## Biaxial strain in the (0001) plane as a control on the volume per atom of YAlInN3 (P3m1)

For YAlInN3 (P3m1), the goal is a volume per atom of 11.551 Å³ within 0.030 Å³, and the biaxial strain in the (0001) plane that gives it is sought through PBEsol calculations in Quantum ESPRESSO 7.5. Only the settings -3, -2, -1 and 0 % were available for the runs.

A first run is made at 0 % and gives 11.724 Å³.

The value so far is too high. Since stretching a crystal usually gives it more volume, the next setting is −1 %, which gives 11.550 Å³.

Here the target of 11.551 Å³ is met within the tolerance, after two runs in total.